Objective: a lattice parameter a of 3.472 Å ± 0.005 Å for BaHfH6 (R-3m), reached by adjusting the pressure. Method: PET-OMAD-S, run in UPET. Calculations are restricted to the settings 0, 1.5, 3 and 6 GPa.

At 0 GPa, the first calculation yields 3.525 Å. The result so far is too high, and pressure usually shortens the lattice parameters. On that basis the search continues with 1.5 GPa, which returns 3.500 Å. Fitting a straight line to the last two results puts the target near 3.2 GPa. A run at 3 GPa, the nearest available setting, yields 3.473 Å. The search ends here, since the result is close enough to the target. Total: three runs.